# Finding the pressure that gives Se2C (rutile) a chosen volume per atom

At which pressure does the volume per atom of Se2C (rutile) come to 23.6 Å³? The tolerance is 0.4 Å³. To answer this, I ran rVV10 calculations in Quantum ESPRESSO 7.5. The calculations can only be done at 0, 1.5, 3, 4.5 and 6 GPa.

The first run, at 0 GPa, gives 28.9 Å³. So far the result is too high. Since pressure lowers the volume per atom, the next setting should be 1.5 GPa. The run with 1.5 GPa gives 25.6 Å³.

I drew a straight line through the last two results. It meets the target at about 2.4 GPa. The nearest setting is 3 GPa, which gives 23.8 Å³. This value is close enough to 23.6 Å³. No further runs are needed.